# Finding the pressure at which Ga2InP3 (R3) reaches a set minimum direct gap

Question: which pressure gives Ga2InP3 (R3) a minimum direct gap of 0.808 eV, within 0.010 eV? It is answered by runs with PBE in Quantum ESPRESSO 7.5. At settings other than 0, 1.5, 3 and 4.5 GPa, no runs are possible.

A first calculation at 1.5 GPa yields 0.901 eV. Too high so far. A second run at 4.5 GPa, needed to see the direction, gives 1.059 eV.

By a linear estimate from the last two runs, the target lies near -0.3 GPa. The closest setting available, 0 GPa, gives 0.803 eV. This is within the tolerance, so the search ends here.